The target is a minimum direct gap of 0.308 eV, within 0.040 eV, among 11 crystals that contain phosphorus. The minimum direct gap is obtained for one candidate at a time from LDA calculations in GPAW 26.7.0. Prior to these calculations, all structures were relaxed with r2SCAN. The known mean atomic masses of the candidates are listed in the table below.

```
candidate	structure	mean atomic mass (u)
CdSnP2	I-42d	73.27
BiPS4	Cmcm	61.37
Ga3InP4	P-43m	55.99
CaZn2P2	P-3m1	46.56
AlGaIn3As3P2	Cm	72.79
InBAsP	Pmn2_1	57.88
Sr3P2O8	R-3m	34.83
Ga2PN	Pmc2_1	46.11
GaIn3P4	P3m1	67.26
K4CdP2	R-3m	47.25
Ga4As3P	Cm	66.83
```

For crystals that contain phosphorus, earlier results indicate that the minimum direct gap is mostly smaller where the mean atomic mass is higher. The choice of the next candidate follows this. For Sr3P2O8, the first candidate, the calculated minimum direct gap is 5.639 eV. The result lies above the target. Moving to a higher mean atomic mass, the next candidate is CdSnP2, at 73.27 u, and it gives 0.172 eV. A straight line through the last two results puts the target at a mean atomic mass of about 72.31 u. AlGaIn3As3P2 comes nearest among those left, at 72.79 u. It gives 0.232 eV. As the value falls short of the target, the next candidate is chosen with a lower mean atomic mass. This is GaIn3P4 (67.26 u), which yields 0.307 eV. This identifies the crystal sought, after four runs.